For Y (hcp), I searched for the biaxial strain in the (0001) plane that gives a minimum optical phonon frequency of 88.51 cm⁻¹ within 0.50 cm⁻¹, using calculations with r2SCAN in VASP. I could only run the calculations at -2, -1, 0, +1 and +2 %.

The first calculation was at 0 %, and the result was 86.52 cm⁻¹. With the value too low and only one point so far, I needed a second run to see the trend. At +2 % I got 89.68 cm⁻¹. The straight line through the two most recent points meets the target at about +1.3 %, so I chose +1 % as the nearest possible setting. This gave 88.29 cm⁻¹. That is close enough to the target of 88.51 cm⁻¹, and the search ended after three runs.